Tuning the mean nearest-neighbour distance of BN (zinc blende) by share of N replaced by P

We searched for the share of N replaced by P that brought the mean nearest-neighbour distance of BN (zinc blende) to 1.575 Å, to within 0.020 Å, using PBE calculations in Quantum ESPRESSO. Only a fixed set of settings was available for the simulations: 0, 25, 50, 75 and 100 %.

The search began at 25 %, which gave 1.669 Å. That was too high, and a single run could not show which way to go, so a second run followed at 50 %. It gave 1.740 Å.

Since the last step had gone the wrong way, a run at 0 %, on the opposite side, followed. It gave 1.568 Å. The value was within the tolerance of the target, which ended the search after three runs. Interpolated from the runs, the setting for exactly 1.575 Å came out at about 1.7 %.

The table below lists every run described above, in the order in which it was made.

| share replaced (%) | mean nearest-neighbour distance (Å) |
|---|---|
| 25 | 1.669 |
| 50 | 1.740 |
| 0 | 1.568 |